Among 9 crystals of space group Pm-3m that contain indium, we look for one whose mean nearest-neighbour distance comes to 3.1303 Å, allowing 0.0300 Å either way. We calculate the mean nearest-neighbour distance with PET-OMat-S in UPET 0.3.1, one crystal at a time. We already know the mean atomic mass of every candidate. It is shown in the table below.

```
candidate,mean atomic mass (u)
AlIn3N4,53
Sc3InC,52
La3InSi,112
Al3InP4,40
In,115
In4Se3S,91
Co3InN,61
Y3InC,79
La3InC,109
```

Among crystals of space group Pm-3m that contain indium, a higher mean atomic mass mostly goes together with a larger mean nearest-neighbour distance, as earlier results show. This gives us a useful hint for choosing the next candidate.

First we take Y3InC, for which the mean nearest-neighbour distance is 2.6641 Å. Since the value is too low, a crystal with a higher mean atomic mass is chosen next. This is In, with 115 u, and it gives 3.1184 Å. Because this result is within the tolerance, this crystal is the one we were looking for.